Which of 12 crystals of space group Pmn2_1 has a Young's modulus of 155 GPa, within 8 GPa, is determined by calculating the Young's modulus of one candidate at a time with PET-OMAD-S in UPET 0.3.1.

The candidates and their volume per atom, known from earlier calculations, are as follows.

| candidate | volume per atom (Å³) |
|---|---|
| InAlN2 | 12.749 |
| Cu2AgSn | 15.287 |
| GaHO2 | 7.851 |
| InHO2 | 9.937 |
| VSbTe4 | 26.885 |
| Al3AsP2 | 21.231 |
| IrSbS | 18.977 |
| Ru2SiGe | 13.822 |
| InPt2Sb | 19.172 |
| PdPtSi2 | 14.703 |
| InPd2As | 17.408 |
| GaInTeS | 25.282 |

Earlier results for crystals of space group Pmn2_1 show that those with a larger volume per atom mostly have a lower Young's modulus. This guides the choice of candidates.

Starting with GaHO2, the calculated Young's modulus is 250 GPa.

Since the value exceeds the target, the search moves to a larger volume per atom and takes PdPtSi2 (14.703 Å³). Its result is 171 GPa.

From the last two results, a linear estimate locates the target at a volume per atom of about 16.091 Å³. Cu2AgSn, at 15.287 Å³, is the closest candidate left and gives 88 GPa.

The volume per atom of the wanted crystal is expected to lie between 14.703 Å³ and 15.287 Å³, according to the results to date and the rule that guided the search. No untried candidate falls within these bounds, so the search ends here. The closest value, 171 GPa, was obtained for PdPtSi2.